The aim is to establish, by PET-OMAD-S calculations in UPET 0.3.1, the pressure at which the lattice parameter b of Ta3VO10 (Pm) equals 3.747 Å to within 0.003 Å. Runs are limited to 0, 2.5, 5 and 10 GPa, and no intermediate settings are available.

The first run, at 0 GPa, gives 3.781 Å. The result stands too high, and pressure usually shortens the lattice parameters. On that basis 2.5 GPa is chosen next and gives 3.764 Å. A straight line through the last two runs suggests 5.0 GPa. The nearest setting that can be used is 5 GPa, giving 3.748 Å. That lies within tolerance, and no further runs are needed.

For reference, all runs are tabulated below in chronological order.

| pressure (GPa) | b (Å) |
|---|---|
| 0 | 3.781 |
| 2.5 | 3.764 |
| 5 | 3.748 |